SiGe (P2_1/m): the biaxial strain in the (001) plane required for a given density

It was to be found at which biaxial strain in the (001) plane the density of SiGe (P2_1/m) comes to 3.678 g/cm³, within 0.010 g/cm³. For this, calculations were run with GFN1-xTB in tblite. No runs can be made at settings other than -2.4, -1.2, 0, +1.2 and +2.4 %.

The first run, at 0 %, gave 3.617 g/cm³.

Because the result so far was too low and stretching a crystal usually lowers its density, -2.4 % was chosen next. It gave 3.723 g/cm³.

From a straight line through the last two runs, the target is expected at about -1.4 %. The closest available setting is -1.2 %, and it gave 3.672 g/cm³.

The tolerance is met by this value, so the search was concluded.

Below, each of the runs is listed in the order in which it was done.

| strain (%) | density (g/cm³) |
|---|---|
| 0 | 3.617 |
| -2.4 | 3.723 |
| -1.2 | 3.672 |